Target: a volume per atom of 15.8 Å³ ± 0.6 Å³, among 10 crystals of four elements. Each volume per atom is calculated individually with r2SCAN in VASP 6.6.1. The mean atomic mass of each candidate is already known:

| candidate | mean atomic mass (u) |
|---|---|
| LuSc2InN4 (P2/m) | 54.47 |
| Cs2InAgCl6 (Fm-3m) | 70.12 |
| Rb2InCuF6 (Fm-3m) | 46.33 |
| Sn4TeSeS2 (I-4m2) | 93.19 |
| BaZnAsF (P4/nmm) | 74.16 |
| Ba2FePbO6 (Fm-3m) | 63.37 |
| ZrHfSN2 (Cm) | 65.96 |
| HfSiGe2O8 (C2/m) | 39.99 |
| Y2PTe2S (P-3m1) | 82.67 |
| CuPbPF (P4/mmm) | 80.18 |

Previous results for crystals of four elements show mean atomic mass and volume per atom rising together in most cases, with a higher mean atomic mass usually paired with a larger volume per atom. This guides the selection. The first candidate is Cs2InAgCl6, with a volume per atom of 29.0 Å³. The result is above the target. We move to a lower mean atomic mass and try HfSiGe2O8 (39.99 u), which gives 9.6 Å³. A straight line through the two latest results suggests a mean atomic mass of about 49.62 u. The next run is for Rb2InCuF6, at 46.33 u, and gives 15.8 Å³. This is the crystal the search was looking for.